This experiment determines, with PBE in SIESTA 5.4.2, the biaxial strain in its plane at which HfTiSe2S2 (single layer) has a mean nearest-neighbour distance within 0.0020 Å of 2.5219 Å. No setting other than 0, +1.5, +3 and +6 % can be used in the runs.

The first run is made at +3 % and gives 2.5450 Å.

At this stage the result is too high, and stretching a crystal usually moves its atoms apart. Setting +1.5 % is therefore run next. It gives 2.5330 Å.

On a linear estimate the target lies at about +0.1 %. Of the settings available, 0 % is nearest. It gives 2.5215 Å.

The value is within the tolerance, which ends the search after three runs.